For Ge2SnTe2Se (P3m1), the shear strain between [0001] and [1-100] is to be found at which the mean nearest-neighbour distance equals 2.803 Å to within 0.001 Å. The question is answered by calculations with LDA, using VASP. No settings other than 0, +1.8, +3.6 and +5.4 % were considered in the calculations.

A first run is made at 0 %. It gives 2.831 Å.

A value that was too high was obtained in the first run, which used one of the two extreme settings. The remaining candidates all lay on one side, and +3.6 % was taken next. The result was 2.810 Å.

A linear estimate through the last two results gives about +4.8 %. The closest available setting, +5.4 %, is used next and yields 2.803 Å.

The deviation from the target is within the tolerance. The search was therefore closed.

The runs are summarized in the following table in the order in which they were made.

```
strain (%)  mean nearest-neighbour distance (Å)
0                                         2.831
3.6                                       2.810
5.4                                       2.803
```